The objective was a density of states near the Fermi level of 0.377 states/eV per atom, within 0.030 states/eV per atom, from one of 11 films that contain titanium. Candidates were calculated one after another in the unnamed code with r2SCAN. From earlier calculations, the mean nearest-neighbour distance was available for every candidate:

```
candidate        crystal structure                    film  mean nearest-neighbour distance (Å)
TiW2CN2(11-20)               P-6m2                   7.2 Å                                2.079
Ti2MoGe2(100)               P4/mbm                  13.2 Å                                2.560
Ti2O3(0001)                   R-3c                   4.6 Å                                1.874
TiNbMo2(010)                  Imm2                   4.5 Å                                2.569
TiVSi4(010)                   Amm2                   3.5 Å                                2.406
TiVC2(110)                  P4/mmm                  12.6 Å                                2.062
TiNbO4(010)                   Cmmm                   3.4 Å                                1.942
TiTaC2(110)                 P4/mmm                   8.8 Å                                2.127
Ti6NO(10-10)                 P-31c                   8.9 Å                                2.041
TiNi4Si2Ge(100)                  –  9 Å, Ti at the surface                                2.330
Ti4Al3(0001)                P6_3/m                   9.0 Å                                2.721
```

The candidates were ordered using a trend found in earlier results for films that contain titanium: those with a larger mean nearest-neighbour distance mostly had a higher density of states near the Fermi level. A first calculation for TiW2CN2(11-20) returned 0.521 states/eV per atom. Since the value exceeded the target, TiNbO4(010) was chosen for its smaller mean nearest-neighbour distance of 1.942 Å. The result was 0.357 states/eV per atom. This crystal fulfilled the target, 0.377 states/eV per atom, and the search ended after two runs.